Which strain along [100] under uniaxial stress gives BaSrTi2O6 (Imm2) a minimum direct gap of 2.04 eV, within 0.01 eV, is the question here, and calculations with PBEsol in VASP settle it. We restrict the runs to -1.2, 0, +1.2 and +2.4 %, and no intermediate settings are computed.

The search starts at 0 %, where the result is 2.00 eV.

The value lies below the target. One run alone does not reveal the direction, so we try +1.2 % next and obtain 2.05 eV. This meets the target of 2.04 eV within the tolerance, so no further runs are needed.